### Which biaxial strain in the (001) plane brings NaIn (Fd-3m) to the wanted mean nearest-neighbour distance

I searched for the biaxial strain in the (001) plane at which the mean nearest-neighbour distance of NaIn (Fd-3m) is 3.1590 Å, give or take 0.0010 Å, using PBEsol in the unnamed plane-wave code. Only -1.2, 0, +1.2 and +2.4 % are available as settings for these runs.

Starting at 0 %, the calculation gave 3.1662 Å.

With the current value too high, and given that stretching a crystal usually moves its atoms apart, the sensible next step was -1.2 %. It produced 3.1585 Å.

Since that falls inside the tolerance, no further runs were needed. In total it took two runs.

Exactly 3.1590 Å should lie at about -1.12 %, interpolating between the runs.